This search looks for the pressure that brings the band gap of BN (P6_3/mmc) to 5.101 eV, to within 0.030 eV, using PBE0 calculations in PySCF. A prior relaxation with rev-vdW-DF2 provided the crystal structures for these calculations. Only the settings 0, 1.5, 3 and 4.5 GPa are supported for runs.

The initial run is made at 0 GPa and gives 5.539 eV. With the first run at an end of the range and its value too high, only one direction is left to explore. The workflow continues with 1.5 GPa: 5.325 eV.

A straight line through the last two runs reaches the target at about 3.1 GPa. The nearest available setting is 3 GPa, which gives 5.158 eV. Not far enough yet, so the search continues in the same direction to 4.5 GPa, which gives 5.014 eV. Between 3 GPa and 4.5 GPa the result passes the target of 5.101 eV, but both values stay outside the tolerance and no further setting is available. The best result is 5.158 eV, at 3 GPa. A straight line through the two results reaches the target at about 3.6 GPa.